# Shear strain between [100] and [010] as a means of setting the mean nearest-neighbour distance of RhIr3 (C2/m)

The question taken up next concerns RhIr3 (C2/m): which shear strain between [100] and [010] gives it a mean nearest-neighbour distance of 2.682 Å, to within 0.001 Å? It is settled by calculations with PBEsol in VASP. Calculations are available at 0, +1.12, +2.25 and +3.38 % and at no other settings.

Starting at 0 % gives a value of 2.690 Å.

The first run was placed at one end of the range of settings, and its result came out too high. Only settings on one side are left to try, so the search moves to +1.12 %, which gives 2.682 Å.

Here the result agrees with the target of 2.682 Å to within the tolerance, and the search closes after two runs.